**Screening films with (11-20) faces for a particular density of states near the Fermi level**

Among 13 films with (11-20) faces, the search is for a crystal with a density of states near the Fermi level of 0.55 states/eV per atom, allowing 0.04 states/eV per atom. Each candidate's density of states near the Fermi level is computed in turn with PBEsol in Quantum ESPRESSO 7.5.

Previous calculations have established the mean nearest-neighbour distance of all the candidates, which are summarised in the table below.

| candidate | crystal structure | film | mean nearest-neighbour distance (Å) |
|---|---|---|---|
| RuMo(11-20) | WC type | 5.5 Å | 2.5667 |
| Sr2CaLa3(11-20) | – | 12 Å, Ca at the surface | 3.5154 |
| TaN(11-20) | WC type | 7.3 Å | 2.1325 |
| TaNbN2(11-20) | P-6m2 | 7.4 Å | 2.0906 |
| TiMoN2(11-20) | P-6m2 | 7.2 Å | 2.0246 |
| BaTl2(11-20) | P6_3/mmc | 5.2 Å | 3.2071 |
| Ag2F(11-20) | CdI2 type | 7.4 Å | 2.4154 |
| ZrBeB(11-20) | P-6m2 | 6.8 Å | 2.0642 |
| CoNi(11-20) | WC type | 6.1 Å | 2.3695 |
| WSiC2(11-20) | R3m | 9.3 Å | 1.8944 |
| Ti4AlCdC2(11-20) | P-6m2 | 6.1 Å | 2.1967 |
| Nb2CN(11-20) | P3m1 | 9.8 Å | 2.0093 |
| AgRu(11-20) | R-3m | 5.4 Å | 2.5845 |

For films with (11-20) faces, earlier work suggests a general tendency: where the mean nearest-neighbour distance is larger, the density of states near the Fermi level is mostly higher as well. The search makes use of this.

The search starts with CoNi(11-20), which gives 1.38 states/eV per atom. Since the value is too high, the next candidate should have a smaller mean nearest-neighbour distance. WSiC2(11-20), with 1.8944 Å, gives 0.40 states/eV per atom. Linear estimation gives a mean nearest-neighbour distance of about 1.9671 Å for the target. Among the candidates left, Nb2CN(11-20) lies nearest at 2.0093 Å, and its result is 0.57 states/eV per atom. That matches the target of 0.55 states/eV per atom, so this crystal is the one being looked for.